Finding the biaxial strain in the (001) plane that gives GeSn (zinc blende) a target mean nearest-neighbour distance

Calculations with PET-OMAD-S in UPET are used to find out at which biaxial strain in the (001) plane the mean nearest-neighbour distance of GeSn (zinc blende) equals 2.654 Å, to within 0.003 Å. Only the settings -3, -1.5, 0, +1.5 and +3 % can be computed.

Starting at 0 %, the calculation returns 2.646 Å. A result that is too low can be corrected with a known relation, namely that stretching a crystal usually moves its atoms apart. Following it, the search continues at +1.5 %, which gives 2.659 Å. Since 0 % and +1.5 % are neighbours among the available settings and their results bracket 2.654 Å without either being within the tolerance, no setting satisfies the search. The best available is +1.5 %, at 2.659 Å. Linear interpolation gives about +0.9 % for the target.